Sought here is the strain along [0001] under uniaxial stress at which Mo2TeSe3 (P3m1) attains a volume per atom of 20.93 Å³, within 0.03 Å³, as calculated with LDA in SIESTA. Runs are restricted to -1.5, -0.75, 0, +0.75 and +1.5 %, and no intermediate settings can be computed.

Starting at 0 %, the calculation yields 20.67 Å³. Because stretching a crystal usually gives it more volume, a value that is too low calls for a move toward +1.5 %. The run there gives 20.93 Å³. After two runs, the setting +1.5 % gives 20.93 Å³, which meets the target.